Screening crystals of space group P3m1 that contain carbon by density

We have 11 crystals of space group P3m1 that contain carbon. We want one whose density is 6.9 g/cm³, give or take 0.3 g/cm³. Candidates are calculated one by one with LDA in VASP 6.6.1.

The known values of mean atomic mass for the candidates are as follows.

| candidate | mean atomic mass (u) |
|---|---|
| Ti2WMoC2 | 66.6 |
| Zr2Nb4C3N3 | 52.7 |
| TaCrWC | 107.2 |
| TaMoCN | 75.7 |
| TiSi2C3 | 23.3 |
| Si6GeC5 | 25.1 |
| WMoSi2C4 | 48.0 |
| HfTiCN | 63.1 |
| SnGeSiC | 57.9 |
| TiTa3C4 | 79.8 |
| Tl2CO | 109.2 |

Among crystals of space group P3m1 that contain carbon, a higher mean atomic mass mostly goes with a higher density. We use this to choose the next candidate. Start with Ti2WMoC2. The calculated density is 9.1 g/cm³. A lower mean atomic mass should bring the value down. So we try WMoSi2C4, at 48.0 u. The result is 7.0 g/cm³. That matches 6.9 g/cm³. The search ends after two runs.